The task is to find the strain along [001] under uniaxial stress that brings the volume per atom of Ti2SiO6 (C2) to 16.644 Å³, within 0.030 Å³. Calculations with PBEsol in GPAW answer it. At present the workflow accepts just the settings -3, -2, -1 and 0 %.

We begin with a run at −2 %, which gives 16.441 Å³. The last run leaves the value too low. It is known that stretching a crystal usually gives it more volume. Accordingly, the next run takes 0 %, giving 16.836 Å³. A straight line through the last two runs reaches the target at about −1.0 %. The nearest available setting is −1 %, and it gives 16.655 Å³. That meets the tolerance, and the search for 16.644 Å³ ends here.

The following table collects every run from the steps above in the order we carried them out.

```
strain (%)  volume per atom (Å³)
−2                        16.441
0                         16.836
−1                        16.655
```